Quantum ESPRESSO calculations with PBEsol guide the search. The target is a mean nearest-neighbour distance of 2.416 Å for YN (rock salt), within 0.001 Å. We vary the biaxial strain in the (111) plane. Our data set gives results at -1.5, -1, -0.5 and 0 % only.

We begin with 0 %. This gives 2.428 Å.

Physics points the way here: stretching a crystal usually moves its atoms apart. With the value too high, we pick -1 %. The result is 2.416 Å.

This is close enough. We end the search here.